Which of 13 point defects in crystals that contain silicon has a substitution energy of 0.994 eV, within 0.100 eV? The substitution energy is calculated with PBEsol in VASP, one candidate at a time.

The table below lists the change in volume per atom of every candidate, taken from earlier calculations.

```
candidate,crystal structure,defect,change in volume (%)
Co4Si3Ge,R3,"Ru-doped, cell of 32 atoms",1.533
NiPd2PtSi2,P-4m2,"Au-doped, cell of 24 atoms",0.940
Si6GeSn,P-42m,"Bi-doped, cell of 32 atoms",0.346
SiSn2C,P-4m2,"Ga-doped, cell of 32 atoms",-1.689
Si3Ge3N8,Cc,"C-doped, cell of 28 atoms",1.067
Si4Ge,R3m,"As-doped, cell of 30 atoms",-0.329
Si4GeSnN8,Pm,"Al-doped, cell of 28 atoms",1.868
TiPd2WSi4,P4/mmm,"Cu-doped, cell of 32 atoms",-0.375
CoCuSi4,R-3m,"Fe-doped, cell of 24 atoms",-0.260
Zn2SiSnO6,P2_1/c,"Ge-doped, cell of 40 atoms",1.419
TaNbSi2,Pmm2,"W-doped, cell of 32 atoms",-0.346
MgSiAs2,I-42d,"P-doped, cell of 32 atoms",-0.753
BaSi2,P4_332,"Rb-doped, cell of 24 atoms",0.142
```

Earlier results for point defects in crystals that contain silicon show that those with a larger change in volume per atom mostly have a higher substitution energy, and this guides the choice.

Starting with C-doped Si3Ge3N8, the result is 3.341 eV. Since the result is too high, we pick a crystal with a smaller change in volume per atom, namely P-doped MgSiAs2 (-0.753 %), and get -0.229 eV. Taking a straight line through the last two points, the target falls at a change in volume per atom of about -0.130 %. Nearest among the rest is Fe-doped CoCuSi4 at -0.260 %, giving 0.036 eV. Since the result is too low, we pick a crystal with a larger change in volume per atom, namely Bi-doped Si6GeSn (0.346 %), and get 0.976 eV. Here the search ends, since this is the crystal we wanted.